### Which biaxial strain in the (001) plane gives V6O13 (C2/m) the wanted volume per atom

PBE calculations in the unnamed code are used to find the biaxial strain in the (001) plane that gives V6O13 (C2/m) a volume per atom of 11.536 Å³. A result within 0.007 Å³ counts as a match. The settings that can be computed are -1.5, -1, -0.5 and 0 %.

Starting at 0 % gives a value of 11.642 Å³.

So far the result is too high. Since stretching a crystal usually gives it more volume, the search moves to −0.5 %. The value there is 11.585 Å³.

The next setting comes from a straight line through the last two runs, which gives about −0.93 %. The nearest available choice is −1 %. The run there gives 11.538 Å³.

The search ends here, after three runs. The result is within the tolerance.